The goal is to find, among 10 crystals with the wurtzite structure, one with a Debye temperature of 206.97 K to within 20.00 K. We compute the Debye temperature candidate by candidate, using MACE-MPA-0 in MACE.

Here is the mean atomic mass of each candidate, which is already known:

```
candidate  mean atomic mass (u)
GeC                       42.32
CdO                       64.20
AlP                       28.98
HgO                      108.29
ZnS                       48.72
InP                       72.90
BN                        12.41
InSb                     118.29
InN                       64.41
CdS                       72.23
```

We can lean on earlier results here. For crystals with the wurtzite structure, a higher mean atomic mass mostly comes with a lower Debye temperature. The first candidate is AlP, and it gives 521.37 K. That is too high, so a crystal with a higher mean atomic mass comes next: GeC, with a mean atomic mass of 42.32 u. It gives 626.10 K. Here the rule of thumb fails, since GeC ends up further from the target, so something besides the mean atomic mass plays a part. As the value exceeds the target, the next candidate is chosen with a higher mean atomic mass. This is CdS (72.23 u), which yields 202.79 K. Here we have it: this crystal is the one we wanted.